A surface energy of 2.1 J/m², within 0.1 J/m², is sought among 10 films with (0001) faces. Candidates are calculated one after another with PET-OMat-S in UPET 0.3.1.

Earlier calculations give the mean nearest-neighbour distance of each candidate. The table below lists them.

```
candidate,crystal structure,film,mean nearest-neighbour distance (Å)
TiW4(0001),R-3m,9.2 Å,2.5982
WSi2(0001),P6_422,4.4 Å,2.5231
Co(0001),P6_3/mmc,4.0 Å,2.3998
Li3Al2(0001),R-3m,4.7 Å,2.6435
NbSi2(0001),P6_222,8.8 Å,2.5627
K3Sb(0001),P6_3/mmc,5.3 Å,3.6169
Ga3Ni2(0001),P-3m1,9.9 Å,2.4516
Li2MgPb(0001),P6_3/mmc,17.3 Å,2.8793
Cu(0001),P6_3/mmc,6.3 Å,2.5453
Sc3Cd(0001),P6_3/mmc,7.8 Å,3.1073
```

The search was guided by earlier results for films with (0001) faces. In these, the surface energy is mostly lower where the mean nearest-neighbour distance is larger.

1. The first candidate is Li2MgPb(0001). Its surface energy is 0.3 J/m².
2. This is too low. A crystal with a smaller mean nearest-neighbour distance is next. This is Co(0001), with a mean nearest-neighbour distance of 2.3998 Å. It gives 2.1 J/m².

This crystal is therefore the one sought.